The goal is a mean nearest-neighbour distance of 2.879 Å for BaSn5 (P6/mmm), with a tolerance of 0.020 Å, and the setting we vary is the share of Sn replaced by Ga. Each run is an r2SCAN calculation in VASP. The set of possible runs is limited to 0, 20, 60, 80 and 100 %.

Starting at 60 %, the result is 2.949 Å. We're above the target, and from one run we can't see which way to go. The next run, at 100 %, gives 2.839 Å.

A linear estimate from the last two points puts the target near 85 %. So we go to 80 %, the closest available setting, and get 2.890 Å. This result is within the tolerance, which ends the search.

The table below gathers the runs we just walked through, listed in the order they were done.

| share replaced (%) | mean nearest-neighbour distance (Å) |
|---|---|
| 60 | 2.949 |
| 100 | 2.839 |
| 80 | 2.890 |